This part asks at which strain along [0001] under uniaxial stress the minimum direct gap of ZrSi3GeSnN8 (R3m) comes to 1.517 eV, with a tolerance of 0.020 eV. To answer this, calculations were run with r2SCAN in VASP 6.6.1. Calculations can only be carried out at the following settings: -1.2, 0, +1.2 and +2.4 %.

At 0 %, the first calculation gives 1.407 eV. So far the value is too low, and one run cannot tell which way to go. The second run, at +2.4 %, gives 1.181 eV. From the last two runs, a straight line would reach the target near -1.2 %. Since the nearest available setting is -1.2 %, the next run uses it and gives 1.505 eV. This is within the tolerance of the target, so the search ends here.